The question addressed was at which biaxial strain in the (0001) plane the mean nearest-neighbour distance of ZrSe2 (CdI2 type) attains 2.690 Å, within 0.001 Å. It was answered by rev-vdW-DF2 calculations performed with Quantum ESPRESSO 7.5. No runs can be carried out except at -2.25, -1.5, -0.75 and 0 %.

A first calculation was made at 0 %, yielding 2.695 Å.
A value that is too high has been obtained up to this point. Since stretching a crystal usually moves its atoms apart, the setting -1.5 % is selected next, and the result is 2.684 Å.
A straight line through the last two runs reaches the target at about -0.68 %. The nearest available setting, -0.75 %, was used next and gave 2.690 Å.
The tolerance is met, and the search is concluded with three runs in total.

The runs are summarized below in chronological order.

| strain (%) | mean nearest-neighbour distance (Å) |
|---|---|
| 0 | 2.695 |
| -1.5 | 2.684 |
| -0.75 | 2.690 |